The aim is to find which of 15 crystals that contain barium has a band gap of 4.016 eV, within 0.200 eV, calculating one candidate at a time with GLLB-SC in GPAW. All structures come from an earlier relaxation with PBE. For all candidates the mean atomic mass is known in advance, as the table shows.

```
candidate	structure	mean atomic mass (u)
BaGa2As2	P2_1/c	85
BaO2	I4/mmm	56
BaTiO3	R3m	47
BaCd2P2	P-3m1	85
BaZr2SnO6	P4/mmm	53
Ba3SrO4	Pm-3m	70
Ba2HfTiO6	Fm-3m	60
Ba3SrI4O2	Cm	104
Ba2ZnS3	Pnma	73
BaClF	P4/nmm	64
BaAg2SnS4	I222	75
BaPbPI	Pmm2	126
BaMg2Sb2	P-3m1	86
Ba2ZrSnO6	P4/mmm	58
BaCaCl2F2	R-3m	48
```

Guiding the choice is a rule from earlier results for crystals that contain barium: as mean atomic mass rises, band gap mostly falls.

The first candidate is Ba3SrO4, with a band gap of 4.888 eV. Since the result is too high, BaAg2SnS4 is chosen next for its higher mean atomic mass of 75 u, and it gives 1.451 eV. Joining the last two results by a straight line gives a mean atomic mass of about 71 u. Ba2ZnS3, with 73 u, is nearest among those left and yields 3.910 eV. Here the result is within the tolerance around the target 4.016 eV, so this is the crystal sought.